Strain along [001] under uniaxial stress as a control parameter for the volume per atom of SnPb4Se5 (I4/mmm)

The volume per atom of SnPb4Se5 (I4/mmm) was calculated with VASP at the PBE level for several values of the strain along [001] under uniaxial stress, until a value of 29.248 Å³ was reached within 0.040 Å³. No runs are possible at settings other than -1.6, -0.8, 0, +0.8 and +1.6 %.

At 0 %, a value of 29.635 Å³ was obtained. The value obtained so far was too high. Since stretching a crystal usually gives it more volume, the search moved to -0.8 %, which gave 29.442 Å³. The target is reached at about -1.60 % according to a straight line through the last two results. At -1.6 %, the closest available setting, 29.249 Å³ was found. Agreement within the tolerance was thereby reached after three runs, and the search was ended.